We want a crystal with a Debye temperature of 355.4 K, give or take 4.0 K, from a set of 14 crystals of space group I4/mmm. Each candidate gets its own EAM calculation in LAMMPS. The mean atomic mass of each candidate is known in advance and listed here.

| candidate | mean atomic mass (u) |
|---|---|
| TaMo2 | 124.28 |
| Al4Pt | 60.60 |
| Al2NiPt5 | 136.01 |
| CoPd8 | 101.14 |
| Fe3Pd2 | 76.08 |
| Fe2CoPt | 91.43 |
| Fe2CoNi | 57.33 |
| Cu5Ag3 | 80.17 |
| Fe2CoPd | 69.26 |
| AlCu8 | 59.48 |
| FeCoNi4Pt6 | 126.67 |
| Pd5Pt3 | 139.67 |
| Co2NiAg | 71.11 |
| Ti3Co4 | 54.19 |

Earlier results for crystals of space group I4/mmm show that those with a higher mean atomic mass mostly have a lower Debye temperature. We use this to choose the next candidate. We start with FeCoNi4Pt6 and get 267.9 K. Since the result is too low, we turn to Ti3Co4, which has a lower mean atomic mass (54.19 u). It gives 356.9 K. This is the one. No further candidates are needed.